## On the pressure at which AlIn3As3P (Pm) attains a prescribed minimum direct gap

Calculations with GPAW, using PBE, are employed to determine the pressure at which the minimum direct gap of AlIn3As3P (Pm) equals 0.563 eV to within 0.020 eV. Calculations are, however, available only at 0, 1.5, 3, 4.5 and 6 GPa, so the answer must be drawn from these settings alone.

We begin at 0 GPa, which gives 0.197 eV. At the extreme setting tried first, the value came out too low. This leaves only the settings on one side of it, and of these 1.5 GPa is the next to be tried, yielding 0.333 eV. On a linear estimate, the target should be met at approximately 4.0 GPa. The closest setting on offer is 4.5 GPa, and there the result is 0.569 eV. This falls within the tolerance, and the search concludes after three runs.

The calculations just described are summarised, run by run and in the order performed, in the following table.

```
pressure (GPa)	minimum direct gap (eV)
0	0.197
1.5	0.333
4.5	0.569
```